I sought the biaxial strain in the (001) plane at which the volume per atom of TaNbW2 (Pmmm) comes to 17.114 Å³ with a tolerance of 0.030 Å³, running SevenNet-0 calculations in SevenNet at several settings. The available data are limited to the settings -1.5, 0, +1.5 and +3 %.

I started the search at -1.5 %, where the value comes out as 16.942 Å³. The search has so far produced a value that is too low. As stretching a crystal usually gives it more volume, the setting to try next is 0 %. Its result is 17.131 Å³. The result falls within the tolerance, and two runs were enough to reach it. If I interpolate between the runs, the value 17.114 Å³ itself corresponds to about -0.13 %.